The target was a mean nearest-neighbour distance of 3.107 Å, within 0.020 Å. The candidates were 8 crystals of space group R3m that contain tellurium. I calculated one at a time, with optB86b-vdW in VASP 6.6.1.

The table lists the mean atomic mass of each candidate. These values were known beforehand.

| candidate | mean atomic mass (u) |
|---|---|
| La4Te3S3 | 103.46 |
| Al2TeSe | 65.13 |
| InBiTeSe2 | 121.87 |
| InTe | 121.21 |
| Bi2Te3 | 160.15 |
| Ga2TeSe | 86.50 |
| SnBiSbTe4 | 137.12 |
| In2TeSe | 109.05 |

Earlier results help here. For crystals of space group R3m that contain tellurium, those with a higher mean atomic mass mostly show a larger mean nearest-neighbour distance. So the mean atomic mass guides the search.

The first run was for Al2TeSe. It gave a mean nearest-neighbour distance of 2.565 Å.

Too low. Next was InBiTeSe2, with a higher mean atomic mass of 121.87 u. The result was 2.896 Å.

The last two results, on a straight line, call for a mean atomic mass near 158.04 u. Among the remaining crystals, Bi2Te3 is closest with 160.15 u. Its result was 3.114 Å.

This one fits, so I stopped here.